Among 11 crystals of space group R-3m that contain carbon, we look for a Debye temperature of 363 K, within 10 K. Calculations with MACE-MPA-0 in MACE 0.3.16 test the candidates one after another. The mean atomic mass of each candidate is already known:

| candidate | mean atomic mass (u) |
|---|---|
| Hf2CO | 96.2 |
| V5CN4 | 32.3 |
| Zr2CO | 52.6 |
| Si5CN8 | 18.9 |
| K2SrC2O6 | 26.0 |
| Hf5CN4 | 96.0 |
| Ti2CO | 30.9 |
| Hf5P4C | 102.8 |
| TaNb3C2N2 | 64.0 |
| Zr5P3C2 | 57.3 |
| Ta2V2WC5 | 70.8 |

The choice is guided by earlier results. In crystals of space group R-3m that contain carbon, a higher mean atomic mass mostly comes with a lower Debye temperature. For Zr2CO, the first candidate, the calculation gives 547 K. Above target, so the search turns to a higher mean atomic mass. TaNb3C2N2 has 64.0 u and gives 518 K. The value is above the target. Next is Hf2CO, with a higher mean atomic mass of 96.2 u. It gives 418 K. Too high. We move to a higher mean atomic mass and pick Hf5P4C (102.8 u). The result is 366 K. The result matches 363 K within the tolerance. The search among the crystals stops here.